## Tuning the mean nearest-neighbour distance of GaAlN2 (P3m1) by biaxial strain in the (0001) plane

At which biaxial strain in the (0001) plane does the mean nearest-neighbour distance of GaAlN2 (P3m1) reach 1.883 Å, within 0.002 Å? PET-OMAD-S+D3(BJ) calculations in UPET 0.3.1 answer this. No setting other than -2, -1, 0, +1 and +2 % can be run.

At 0 %, the first result is 1.900 Å. So far the result is too high, and stretching a crystal usually moves its atoms apart. The search therefore moves to -2 % and obtains 1.883 Å. That meets the target 1.883 Å within the tolerance. Search complete after two runs.